Selecting from crystals that contain hafnium by effective hole mass

Which of 10 crystals that contain hafnium has an effective hole mass of 0.503 mₑ, within 0.070 mₑ? We calculate the effective hole mass one candidate at a time with mBJ in VASP. A relaxation with LDA provides the crystal structures used here. The table below lists the band gap for each candidate, taken from earlier calculations.

| candidate | band gap (eV) |
|---|---|
| HfGe3Sn4N8 (Pm) | 1.247 |
| Hf2SiGeO8 (C2/m) | 3.552 |
| SrCaHf2O6 (I-42m) | 5.852 |
| Li2HfMoO6 (R-3) | 2.987 |
| ZrHfTiO6 (P3m1) | 3.250 |
| Hf5SiN8 (I-4) | 2.615 |
| HfTiPb2O6 (P4mm) | 2.331 |
| HfTiPb2O6 (I4/m) | 2.778 |
| Hf3GeSn4N8 (Pm) | 1.663 |
| HfHg2Se4 (I-4) | 1.612 |

We let earlier results guide the choice: for crystals that contain hafnium, the effective hole mass is mostly larger where the band gap is larger.

1. Hf3GeSn4N8 comes first. Its effective hole mass is 0.645 mₑ.
2. The result exceeds the target. Next comes HfHg2Se4, whose band gap is smaller at 1.612 eV, and it yields 1.001 mₑ.
3. HfHg2Se4 goes against the rule of thumb and moves away from the target. The band gap alone does not decide, and we go on. We need a smaller band gap and take HfGe3Sn4N8, with 1.247 eV. It returns 0.552 mₑ.

With this the target 0.503 mₑ is reached, and this crystal is our answer. The search uses three runs.